At which pressure does the mean nearest-neighbour distance of HfTi2NbO8 (Pmmm) come to 2.000 Å? The answer is found by calculations with rev-vdW-DF2 in CP2K. A deviation of up to 0.002 Å is accepted. Runs are possible only at the following settings: 0, 4, 8 and 16 GPa.

The starting setting is 16 GPa. The calculated value there is 1.952 Å.

The current value is too low. It is known that pressure usually brings the atoms closer together. The search therefore moves to 8 GPa, which gives 1.974 Å.

A straight line through the last two runs reaches the target at about −1.5 GPa. The nearest available setting is 0 GPa. The run at 0 GPa gives 1.999 Å.

The result is close enough to the target. The search finishes after three runs.